## Search over the share of Zn replaced by Cd for a desired Poisson's ratio of MgZnSeS (P3m1)

The target is a Poisson's ratio of 0.345 for MgZnSeS (P3m1), to within 0.001. Runs with r2SCAN+D3(BJ)-ATM in the unnamed code at different values of the share of Zn replaced by Cd are used to locate it. Only the settings 0, 33.3, 66.7 and 100 % were available for the runs.

A first calculation at 66.7 % gives a value of 0.353. The value is above the target. Since one run alone does not indicate the direction, we try 33.3 %, which gives 0.345. With 0.345 at 33.3 %, the target of 0.345 is reached within the tolerance after two runs.